### Finding a crystal with a set minimum direct gap among crystals of three elements

Candidates: 11 crystals of three elements. Target minimum direct gap: 5.26 eV, within 0.10 eV. Method: PBE in GPAW, one candidate at a time. These calculations start from structures relaxed with r2SCAN. Each candidate's mean atomic mass is listed below. No calculation is needed for it.

```
candidate	mean atomic mass (u)
TaVO5 (Pm)	44.6
TiP2S6 (Fdd2)	33.6
TiZnO3 (R-3)	32.2
CaZn3O4 (I-42m)	37.5
MgZnS2 (Cm)	38.5
CaCO3 (R-3c)	20.0
Mg2PCl (P-6m2)	28.8
Si3GeO8 (P-4m2)	23.7
NaCu2Br3 (Cmcm)	65.0
Bi5Sb3Te12 (Pm)	147.1
Mg2TeS (P4/mmm)	52.1
```

Among crystals of three elements, a higher mean atomic mass mostly goes with a smaller minimum direct gap. Earlier results show this. The choice of candidate follows it.

The opening candidate, NaCu2Br3, yields 1.46 eV.

That is too low. The next candidate has a lower mean atomic mass: CaCO3, at 20.0 u. It gives 5.20 eV.

The result for CaCO3 is 5.20 eV, which meets the target. The search is done.